We sought, among 10 elemental crystals, a crystal with a Drude plasma energy of 7.84 eV to within 0.20 eV. Candidates were calculated one after another with PBEsol using the unnamed plane-wave code. For each candidate, the volume per atom is already available from earlier calculations and is given in the table below.

\begin{tabular}{lr}
\hline
candidate & volume per atom (Å³) \\
\hline
Hf (bcc) & 21.24 \\
Y (bcc) & 31.35 \\
Pd (R-3m) & 14.59 \\
Rb (fcc) & 86.69 \\
Y (R-3m) & 30.94 \\
Au (P6\_3/mmc) & 17.02 \\
Pd (fcc) & 14.54 \\
Na (fcc) & 36.33 \\
Cd (P6\_3/mmc) & 20.88 \\
Lu (fcc) & 27.10 \\
\hline
\end{tabular}

The choice of candidates was guided by earlier results for elemental crystals, in which a larger volume per atom mostly goes with a lower Drude plasma energy. The calculation for Na, taken first, gives 6.03 eV. With the value below the target, the search moved to Au, a crystal with a smaller volume per atom (17.02 Å³), which gives 8.67 eV. Linear estimation from the two most recent results points to a volume per atom of about 23.09 Å³. Among the remaining crystals, Hf, with 21.24 Å³, is closest and gave 6.70 eV. As the result falls short of the target, we turned to a crystal with a smaller volume per atom, namely Cd (20.88 Å³), which yields 8.48 eV. The search concluded without a match. On the basis of the results obtained and the rule that guided the selection, the desired crystal should have a volume per atom between 20.88 Å³ and 21.24 Å³, but none of the untried candidates falls within this interval. The closest result was that of Cd, at 8.48 eV.